For ZrCu (CsCl type), which biaxial strain in the (111) plane gives a volume per atom of 17.80 Å³ within 0.05 Å³? Calculations with PBE in GPAW decide. The admissible settings are -3, -1.5, 0, +1.5 and +3 %, and no others.

First run, at 0 %: 17.49 Å³. The value so far is too low. Since stretching a crystal usually gives it more volume, the next setting is +3 %, on the side this indicates. It gives 18.09 Å³.

By a straight line through the last two points, the target lies at about +1.6 %. Next run at +1.5 %, the nearest possible setting, gives 17.78 Å³. The result lies within the tolerance around the target 17.80 Å³. The search stops after three runs.